# Si7Ge (Amm2): pressure required for a target density

The question is at which pressure the density of Si7Ge (Amm2) reaches 2.84 g/cm³, within 0.01 g/cm³. Calculations with PET-OMAD-S in UPET answer it. Runs could be performed at 0, 1.5, 3, 4.5 and 6 GPa and at no other settings.

The first run, at 0 GPa, gives 2.75 g/cm³.

The result is too low, and because pressure raises the density, the search moves to 3 GPa, where the value is 2.84 g/cm³. With this value inside the tolerance, no further runs are needed.